We searched for the share of Zn replaced by Mg that brought the lattice parameter a of ZnCdTe2 (P-4m2) to 4.4301 Å, to within 0.0080 Å, using PBEsol calculations in VASP 6.6.1. Only a fixed set of settings was available for the simulations: 0, 25, 50, 75 and 100 %.

Starting at 75 %, the calculation returned 4.5487 Å. The value was above the target, but one run gave no direction, so the next was made at 50 %, giving 4.5162 Å. Since the last step had not gone far enough, a run at 25 % followed. It gave 4.4703 Å. A straight line through the last two runs reached the target at about 3 %. The nearest available setting was 0 %, which gave 4.4247 Å. The value was within the tolerance of the target, which ended the search after four runs.

For reference, the runs appear below in the sequence in which they were performed.

```
share replaced (%)   a (Å)
75                  4.5487
50                  4.5162
25                  4.4703
0                   4.4247
```